The maximum zone-centre phonon frequency without LO shift of crystals that contain ruthenium: locating a target value

Which crystal has a maximum zone-centre phonon frequency without LO shift of 230 cm⁻¹, within 10 cm⁻¹? There are 10 crystals that contain ruthenium to choose from. We calculate the maximum zone-centre phonon frequency without LO shift for one at a time, with SevenNet-l3i5 in SevenNet.

The mean atomic mass of each candidate is already known. It is listed below.

\begin{tabular}{lrr}
\hline
candidate & structure & mean atomic mass (u) \\
\hline
HfRu2W & Pmmm & 141.12 \\
NiRuSi4 & R-3m & 45.35 \\
NiRu5Si3Ge3 & Imm2 & 72.18 \\
Ni3Pd2RuSi3 & Amm2 & 63.80 \\
Fe2RuSbO6 & R3 & 43.05 \\
MgZrInRu & F-43m & 82.85 \\
Sr2NbRuO6 & I4/m & 46.52 \\
Al4CuRu & R-3m & 45.42 \\
GaRu6Sn & P-6m2 & 99.36 \\
V2MnRu & P4/mmm & 64.47 \\
\hline
\end{tabular}

What do earlier results tell us? For crystals that contain ruthenium, the maximum zone-centre phonon frequency without LO shift is mostly lower when the mean atomic mass is higher. We pick candidates with this in mind.

Start with NiRuSi4. Its maximum zone-centre phonon frequency without LO shift is 307 cm⁻¹. We are too high. A crystal with a higher mean atomic mass should help. Ni3Pd2RuSi3 has 63.80 u and gives 386 cm⁻¹. For Ni3Pd2RuSi3 the value moved the wrong way. The rule of thumb fails here. The mean atomic mass alone does not decide the result. We continue. We are too high. A crystal with a higher mean atomic mass should help. GaRu6Sn has 99.36 u and gives 217 cm⁻¹. This is too low. So we pick a crystal with a lower mean atomic mass: NiRu5Si3Ge3, with 72.18 u. It gives 286 cm⁻¹. The last two results define a straight line. On it, the target falls at a mean atomic mass of about 94.24 u. MgZrInRu comes closest, with 82.85 u, and gives 233 cm⁻¹. This crystal meets the target of 230 cm⁻¹. We stop after five runs.